Calculations with PBE+D3(BJ), run in VASP 6.6.1, are used here to find the biaxial strain in the (0001) plane that brings the density of BeGeS3 (R3m) to 3.31 g/cm³ within 0.01 g/cm³. Here the choice is restricted: a run can be set up at -2.4, -1.6, -0.8 and 0 %, but nowhere else.

A first calculation is made at 0 %. It returns 3.18 g/cm³. The result so far is too low, and physics points the way: stretching a crystal usually lowers its density. Moving accordingly to −0.8 % gives 3.22 g/cm³. Going by a straight line through the last two runs, the target should be near −2.60 %. The nearest setting, −2.4 %, produces 3.31 g/cm³. That is within the tolerance, so the search ends after three runs.